### Choosing the strain along [0001] under uniaxial stress that gives Ru3Mo (P3m1) a wanted density

We look for the strain along [0001] under uniaxial stress at which Ru3Mo (P3m1) has a density of 11.965 g/cm³. A deviation of up to 0.010 g/cm³ is accepted. The calculations use PET-OMAD-S in UPET. The available settings are limited to 0, +1, +2 and +3 %.

The first setting tried is +1 %. The calculation gives 11.933 g/cm³.

The current value is too low. From physics, stretching a crystal usually lowers its density. The search therefore moves to 0 %. This run gives 11.989 g/cm³. No available setting meets the target. The results for 0 % and +1 % lie on either side of 11.965 g/cm³. Both miss the tolerance. The closest is 0 %, which gives 11.989 g/cm³. Straight-line interpolation puts the target at about +0.4 %.